We want a basal-plane lattice thermal conductivity at 300 K of 10.4 W/(m K) for TiO2 (I4_1/amd), within 0.1 W/(m K). The setting to change is the pressure. All runs are PET-OMAD-S calculations in UPET 0.3.1. The choice is limited to 0, 1.5, 3 and 4.5 GPa. A run at a setting in between is not possible.

The first setting is 4.5 GPa. It gives 11.7 W/(m K). We started at an extreme setting. The value there is too high. This leaves settings on one side only. Next comes 3 GPa, with a result of 11.3 W/(m K). A linear estimate puts the target at about -0.4 GPa. We choose the nearest setting, 0 GPa. The run gives 10.4 W/(m K). The value matches 10.4 W/(m K) within the tolerance, and no further run is needed.

Each run is shown below, in the order in which it was made.

| pressure (GPa) | basal-plane lattice thermal conductivity at 300 K (W/(m K)) |
|---|---|
| 4.5 | 11.7 |
| 3 | 11.3 |
| 0 | 10.4 |